### Locating the biaxial strain in the (0001) plane at which ScInN2 (R-3m) attains a required density

This section describes a search for the biaxial strain in the (0001) plane at which the calculated density of ScInN2 (R-3m) equals 6.590 g/cm³ within 0.010 g/cm³. All runs used PET-OMat-S+D3(BJ) as implemented in UPET. Runs are available at -1.6, -0.8, 0, +0.8 and +1.6 % and at no other settings.

At -1.6 %, the calculated value is 6.668 g/cm³.

Given that stretching a crystal usually lowers its density, and that the value found so far is too high, the search continues at -0.8 %. The result there is 6.594 g/cm³. This meets the target within the tolerance, and the search is therefore complete.